**Selecting from crystals that contain zinc by effective hole mass**

Which of 13 crystals that contain zinc has an effective hole mass of 0.458 mₑ, within 0.100 mₑ? We calculate the effective hole mass one candidate at a time with LDA in SIESTA. All structures had been relaxed with PBE before these calculations.

From earlier calculations, the candidates have the following values of band gap.

| candidate | structure | band gap (eV) |
|---|---|---|
| ZnCd4Te5 | Imm2 | 0.490 |
| MgZnCd2Te4 | Cm | 0.868 |
| Sc2ZnO4 | spinel | 2.926 |
| MgZn5O6 | P3m1 | 1.059 |
| Zn2CdSnO4 | C2/m | 0.929 |
| ZnGeO3 | R-3 | 2.060 |
| ZnCdSeS | P3m1 | 0.608 |
| ZnIn2Se4 | I-42m | 0.652 |
| Mg2Zn2TeSe3 | P3m1 | 0.601 |
| MgZn4CdO6 | Cm | 0.806 |
| MgZn3Cd2Hg2Se8 | Cm | 0.358 |
| MgZnGe2O6 | Pmc2_1 | 2.093 |
| ZnSiO3 | R-3 | 3.643 |

Among crystals that contain zinc, a larger band gap has mostly gone with a larger effective hole mass in earlier results. We use this to pick candidates.

1. Our first calculation, for Sc2ZnO4, yields 0.957 mₑ.
2. The result is above the target. Next is ZnGeO3, with a smaller band gap of 2.060 eV, giving 2.563 mₑ.
3. Against expectation, ZnGeO3 moved the result away from the target. The band gap is clearly only part of the picture, and we continue. To bring the value down, the search moves to a smaller band gap and takes MgZn3Cd2Hg2Se8 (0.358 eV), which gives 0.108 mₑ.
4. A linear estimate from the last two points suggests a band gap near 0.601 eV. Of those left, Mg2Zn2TeSe3, at 0.601 eV, comes closest and yields 0.409 mₑ.

This crystal is the one we were looking for, and the search ends here after four runs.